The target is a minimum direct gap of 2.20 eV for ZrHfTi2O8 (Pmm2), with a tolerance of 0.01 eV. The setting varied is the strain along [001] under uniaxial stress. Each run uses PBEsol in VASP 6.6.1. Calculations are available only at 0, +1.2, +2.4 and +3.6 %.

A first calculation at +2.4 % yields 2.26 eV. The value so far is above the target. The direction of change is not yet known. A second run at 0 % gives 2.20 eV. The tolerance is met. The search took two runs in total.